**Searching films that contain nickel for a set electron affinity**

Which of 13 films that contain nickel had an electron affinity of 4.35 eV, within 0.10 eV? We calculated one candidate after another with PBEsol in the unnamed plane-wave code. The table below lists the mean nearest-neighbour distance of each candidate from earlier calculations.

```
candidate        crystal structure    film  mean nearest-neighbour distance (Å)
ScNiSb(110)           half-Heusler  19.2 Å                               2.5661
SrNiO2(001)                   Cmcm   7.4 Å                               2.0012
Na2LiNi3O6(001)                P-1   6.2 Å                               1.9664
HfNiGe(110)           half-Heusler   8.2 Å                               2.4330
SrNiO3(10-10)               P6_3mc  18.5 Å                               1.9999
NiWO4(010)                    P2/c  16.9 Å                               1.8539
MnNiF6(11-20)                  R-3   4.9 Å                               1.7934
BaY2NiO5(100)                 Immm   5.6 Å                               2.1540
NbNiO4(001)                   P2/c   5.0 Å                               1.8454
TiNiGe(110)           half-Heusler  11.9 Å                               2.3762
BaNiO3(11-20)               P6_3mc   8.4 Å                               2.0025
NiMoO4(110)                   Cmcm   4.7 Å                               1.8387
Y2ZnNiO6(11-20)                R-3   5.4 Å                               1.9341
```

Earlier results for films that contain nickel showed that those with a larger mean nearest-neighbour distance mostly had a smaller electron affinity, and this guided the choice.

The search began with BaY2NiO5(100), at 2.89 eV. Since the result was too low, we chose Y2ZnNiO6(11-20), with a smaller mean nearest-neighbour distance of 1.9341 Å. It gave 5.77 eV. A linear estimate from the last two results gave a mean nearest-neighbour distance of about 2.0425 Å. The closest remaining candidate was BaNiO3(11-20) (2.0025 Å), which gave 4.31 eV. That matched the target of 4.35 eV, so the search stopped after three runs.